Suppose we need AlAuCl4 (C2/m) with a lattice parameter b of 3.3623 Å, within 0.0050 Å. Which pressure achieves this? Calculations with PBE+D3(BJ) in VASP 6.6.1 will tell. Calculations are available only at the following settings: 0, 1, 2, 3 and 4 GPa.

To start, we try 3 GPa, which gives 3.3789 Å. The value so far is too high. Because pressure usually shortens the lattice parameters, the next setting should lie on the side this indicates, so we try 4 GPa. It gives 3.3596 Å. With this result inside the tolerance, the search ends after two runs. An interpolated estimate for exactly 3.3623 Å is about 3.86 GPa.